## A crystal with a set formation energy, sought among crystals of four elements

Using r2SCAN in the unnamed code, we calculate the formation energy of one candidate after another from 11 crystals of four elements until one comes within 0.10 eV/atom of -3.38 eV/atom. The table below gives the mean atomic mass of each candidate, which is known in advance.

\begin{tabular}{lr}
\hline
candidate & mean atomic mass (u) \\
\hline
BaCa3Ti4O12 (Im-3m) & 32.05 \\
Si6GeSnO16 (C2) & 25.66 \\
AlGa3AsN3 (Cm) & 44.14 \\
Mg2ZnCdTe4 (Pm) & 92.10 \\
Sr4MnCuO6 (C2/m) & 47.08 \\
CsCa2Nb3O10 (P4/mmm) & 40.74 \\
CaMgTi2P4 (P4/mmm) & 35.50 \\
AlCd2AgTe4 (P1) & 108.76 \\
NbSnPb2O6 (P4/mmm) & 72.20 \\
Li2HgSiTe4 (I-42m) & 94.12 \\
Ba3ZrTi2O9 (P-3m1) & 49.53 \\
\hline
\end{tabular}

Within crystals of four elements, earlier calculations suggest that a higher mean atomic mass usually comes with a higher formation energy. That tendency guides which candidate is tried next.

For the first candidate, NbSnPb2O6, the formation energy comes out at -1.84 eV/atom. As the result lies above the target, the next choice is BaCa3Ti4O12, with a lower mean atomic mass of 32.05 u. It gives -3.38 eV/atom. This is the crystal that was sought, so the search stops after two runs.